Which of 12 crystals of three elements has an effective electron mass of 0.577 mₑ, within 0.020 mₑ? We calculate the effective electron mass one candidate at a time with PBEsol in CP2K 2026.2. The crystal structures used here are relaxed beforehand with r2SCAN. Previous calculations supply the minimum direct gap for all candidates. We list them here.

```
candidate          minimum direct gap (eV)
Hf3SnO8 (Cmmm)                       2.188
GeSn3O8 (Pmmm)                       0.631
HfGeO4 (P6_3mc)                      4.622
LaYO3 (P3m1)                         3.751
NaAuBr2 (R-3m)                       0.739
Hf2N2O (C2/c)                        2.129
Sc4InN5 (Immm)                       0.744
Zn2CdSe3 (Cmc2_1)                    0.821
Li7BiO6 (R3)                         2.272
LaLuO3 (R-3c)                        3.671
WPbO5 (Pm)                           1.402
KAgO (I4/mmm)                        1.617
```

For crystals of three elements, earlier results link a larger minimum direct gap to a larger effective electron mass in most cases, and we pick candidates accordingly. First comes Sc4InN5, with a result of 0.296 mₑ. This is too low, so we move to a crystal with a larger minimum direct gap: Hf3SnO8, with 2.188 eV. It gives 0.684 mₑ. From the last two points, a straight line gave about 1.790 eV for the minimum direct gap at the target. KAgO, with 1.617 eV, was nearest among those left and gave 0.565 mₑ. This crystal matches the target of 0.577 mₑ, and the search ends.